## Finding a target maximum zone-centre phonon frequency without LO shift among crystals of space group R-3m

This search looked among 11 crystals of space group R-3m for one with a maximum zone-centre phonon frequency without LO shift of 111 cm⁻¹, within 20 cm⁻¹. Candidates were calculated one after another using r2SCAN in VASP 6.6.1. For each candidate, the mean nearest-neighbour distance from earlier calculations is given here.

\begin{tabular}{lr}
\hline
candidate & mean nearest-neighbour distance (Å) \\
\hline
Bi & 3.0723 \\
Rh3Ge2Se2 & 2.4816 \\
MgZr & 3.0682 \\
CdCN2 & 1.5173 \\
MgTi & 2.9163 \\
InAlN2 & 2.1407 \\
MgHf & 3.0536 \\
CoPtO2 & 1.9241 \\
KBiTe2 & 3.2626 \\
GaP & 2.2877 \\
Rh & 2.6814 \\
\hline
\end{tabular}

Among crystals of space group R-3m, a larger mean nearest-neighbour distance mostly went with a lower maximum zone-centre phonon frequency without LO shift in earlier results, and the search made use of this.

The first calculation, for CdCN2, gave a maximum zone-centre phonon frequency without LO shift of 2074 cm⁻¹. The result was above the target, and the next candidate was chosen with a larger mean nearest-neighbour distance. This was KBiTe2 (3.2626 Å), which gave 130 cm⁻¹. This crystal met the target of 111 cm⁻¹ and was therefore the one sought.